Which pressure gives InCuSn (P4mm) a mean nearest-neighbour distance of 2.856 Å, within 0.004 Å? This is determined with PBEsol in VASP 6.6.1. The available settings are limited to 0, 1, 2 and 4 GPa.

First run at 0 GPa: 2.883 Å. The current value is too high. It is known that pressure usually brings the atoms closer together. The next setting is therefore 1 GPa, giving 2.873 Å. A linear estimate through the last two results gives about 2.7 GPa. Nearest available is 2 GPa: 2.863 Å. Not far enough yet. A run further on, at 4 GPa, yields 2.845 Å. Between the neighbouring settings 2 GPa and 4 GPa the result passes 2.856 Å without either coming within the tolerance. The nearest result is 2.863 Å, for 2 GPa. A straight line between the two gives the target at about 2.8 GPa.